The target is a mean nearest-neighbour distance of 3.1855 Å, within 0.0090 Å, among 8 crystals that contain zinc. Each candidate is calculated in turn with PBEsol+SOC, using VASP 6.6.1. The table lists the candidates with their known mean atomic masses.

```
candidate	structure	mean atomic mass (u)
ZnTe	rock salt	96
MgZnTe2	P-4m2	86
ZnBi2	P6/mmm	161
HgZnTe2	P-4m2	130
ZnCdTe2	P-4m2	108
ZnPbTe2	P-4m2	132
ZnSe	zinc blende	72
Mg5ZnTe6	P-31m	79
```

Within crystals that contain zinc, earlier results link a higher mean atomic mass to a larger mean nearest-neighbour distance in most cases, which guides the choice of candidates.

Starting with ZnSe gives 2.4423 Å. With the result too low, ZnBi2 is chosen for its higher mean atomic mass of 161 u. It returns 3.1910 Å. This crystal matches the target of 3.1855 Å and is the one that was looked for. The search ends after two runs.